This section follows a search for the share of Li replaced by Zn that gives Li (hcp) a volume per atom of 21.29 Å³, within 0.40 Å³, the volume per atom being calculated with PET-MAD-S 1.6 in UPET. The search is confined to the settings 0, 16.7, 50 and 83.3 %, since these are the only ones at which a run can be made.

At 83.3 %, the starting point, the result is 13.80 Å³.

Since the first run used a boundary setting and fell short of the target, there was no choice about the direction in which to proceed. The following run, with 50 %, gave 14.24 Å³.

Since the last step moved towards the target without reaching it, the setting is carried on to 0 %, which yields 21.13 Å³.

This meets the target 21.29 Å³ within the tolerance, which concludes the search after three runs.